Goal: find the biaxial strain in the (001) plane at which the density of Sr2NbRuO6 (I4/m) equals 6.319 g/cm³ to within 0.010 g/cm³. Method: PBEsol calculations in VASP 6.6.1. Runs can be done at -1.5, -0.75, 0, +0.75 and +1.5 %, and at no other setting.

We start at 0 %. The result is 6.250 g/cm³. At this point the result is too low. It is known that stretching a crystal usually lowers its density. Applying this, the next setting is −0.75 %, and the run gives 6.315 g/cm³. No further runs are needed, because this value is within the tolerance. In total, the search took two runs.